At which biaxial strain in the (0001) plane does the volume per atom of CaCu5 (P6/mmm) come to 14.918 Å³, to within 0.020 Å³? This question is addressed through r2SCAN calculations carried out in VASP 6.6.1. It should be noted that results can be obtained only at 0, +0.5, +1 and +1.5 %.

The initial run was made at +1.5 % and produced 15.050 Å³.

It is established that stretching a crystal usually gives it more volume. Given that the value so far is too high, the next setting to examine is +1 %, and its result is 14.960 Å³.

The direction of the last step was correct, but its size was not sufficient. Proceeding further to 0 % gave 14.807 Å³.

A linear estimate from the last two results places the target at about +0.73 %. The run was made at +0.5 %, the closest setting available, and yielded 14.879 Å³.

The search ends without a setting that satisfies the tolerance. The target of 14.918 Å³ falls between the results for the adjacent settings +0.5 % and +1 %, and both remain outside the tolerance. Of these, +0.5 % comes closest, giving 14.879 Å³. A straight line between the two results would reach the target at about +0.74 %.